## Finding a crystal with a wanted formation energy among crystals of space group I-42m

Goal of this workflow: among 12 crystals of space group I-42m, find one whose formation energy is within 0.10 eV/atom of -0.74 eV/atom. The candidates are calculated one at a time in GPAW at the PBEsol level.

Each candidate's mean nearest-neighbour distance is known from previous calculations and is listed below.

| candidate | mean nearest-neighbour distance (Å) |
|---|---|
| KNb2BiO6 | 2.1360 |
| MgHg3Te4 | 2.8007 |
| TlAg2PS4 | 2.3206 |
| KScNb2O6 | 2.0947 |
| MnAu2SnS4 | 2.3914 |
| AlCd2CuTe4 | 2.6362 |
| LiGa2AgS4 | 2.3451 |
| Na2CdSiS4 | 2.3335 |
| In4GeSb2Te | 2.6992 |
| SrZrAl2O6 | 1.9811 |
| TiCu4S4 | 2.2919 |
| LaTi2O6 | 1.9974 |

In earlier results for crystals of space group I-42m, the formation energy was mostly higher where the mean nearest-neighbour distance was larger. We use that to pick the next candidate. We start with AlCd2CuTe4, which gives -0.33 eV/atom. Too high, so we pick a candidate with a smaller mean nearest-neighbour distance. MnAu2SnS4 has 2.3914 Å and gives -0.18 eV/atom. For MnAu2SnS4, the value went the wrong way despite the rule of thumb. The mean nearest-neighbour distance does not tell the whole story. We need to come down, so we try TiCu4S4, whose mean nearest-neighbour distance of 2.2919 Å is smaller. The calculation gives -0.65 eV/atom. Since the value is within the tolerance, this is the crystal the search was meant to find.